# Finding the share of Se replaced by Cl that gives Bi2Se3 (R-3m) a desired lattice parameter a

We next determine the share of Se replaced by Cl that gives Bi2Se3 (R-3m) a lattice parameter a of 4.170 Å, within 0.004 Å, through a series of PBE+D3(BJ) calculations in VASP. Runs are available at 0, 4.76, 8.33 and 16.67 % and at no other settings.

A first run at 0 % returns 4.145 Å. Because the first run was already at a limit of the range and came out too low, the remaining choices all fall on one side. 8.33 % was next in line and produced 4.191 Å.

From a straight line through the last pair of results, the target should be reached near 4.5 %. The nearest setting available to us is 4.76 %, and it yields 4.168 Å. The result falls within the tolerance, so this setting is the one we keep.